Target: a density of 8.75 g/cm³ for Fe2Ni (P-3m1), within 0.02 g/cm³. Setting varied: biaxial strain in the (0001) plane. Method: EAM in LAMMPS. For this question, the choice is limited to -3.6, -2.4, -1.2 and 0 %, since those are the only settings at which runs are possible.

We start at -2.4 %. This gives 8.92 g/cm³.

At this point the result is too high. It is known that stretching a crystal usually lowers its density. Following that, the next run uses -1.2 %, and the value there is 8.75 g/cm³. With 8.75 g/cm³ at -1.2 %, the value is close enough to 8.75 g/cm³, and the search ends.